The question addressed is which of 10 crystals of space group C2 has a minimum direct gap of 6.039 eV, within 0.200 eV. The minimum direct gap is calculated one candidate at a time with HSE06@PBE in GPAW 26.7.0. All calculations were performed on structures previously relaxed with PBE. The mean atomic mass of each candidate is already known and is listed below.

| candidate | mean atomic mass (u) |
|---|---|
| LiTaNbAgO6 | 48 |
| Ca2WMoO8 | 41 |
| Al4N3F3 | 21 |
| TaNbAg2O6 | 59 |
| Ag6TeSI2 | 106 |
| Zr2GeO6 | 39 |
| Zn2GeP2I2 | 74 |
| ZrSi2O6 | 27 |
| K2Hg3Ge2Se8 | 97 |
| SrAg4PbO4 | 79 |

For crystals of space group C2, it is known from earlier results that a higher mean atomic mass mostly goes with a smaller minimum direct gap. Candidates are chosen with this in mind.

1. A first calculation was made for Ag6TeSI2, giving 1.364 eV.
2. Since the result was too low, Ca2WMoO8 was chosen next for its lower mean atomic mass of 41 u. A value of 5.114 eV was obtained.
3. Drawing a straight line through the last two results gives a mean atomic mass of about 25 u for the target. Among those left, ZrSi2O6 (27 u) is nearest, and it yielded 7.100 eV.
4. A linear estimate from the last two results places the target near a mean atomic mass of 34 u. The closest remaining candidate is Zr2GeO6, at 39 u, for which 6.252 eV was obtained.

At this stage the search is considered complete, with no crystal found. The results so far, read together with the search rule, point to a mean atomic mass between 39 u and 41 u. No untried candidate is located in that range. Of all the results, the one for Zr2GeO6 came closest, at 6.252 eV. The total effort amounted to four runs.